## Matching a wanted lattice parameter a in PbTe (rock salt) by changing the share of Te replaced by S

I search for the share of Te replaced by S that gives PbTe (rock salt) a lattice parameter a of 6.04 Å, within 0.03 Å. The runs use PBEsol in Quantum ESPRESSO 7.5. Keep in mind that the setup allows 0, 25, 50, 75 and 100 % and nothing else.

The first run, at 100 %, gives 5.90 Å. A value below the target came from the very first run, which used an extreme setting. Only the settings on the opposite side are left, and 50 % is tried next, giving 6.19 Å.

The linear estimate from the last two runs puts the target at about 76 %. At 75 %, the closest setting I can use, the value is 6.05 Å. It falls within the tolerance, which ends the search after three runs.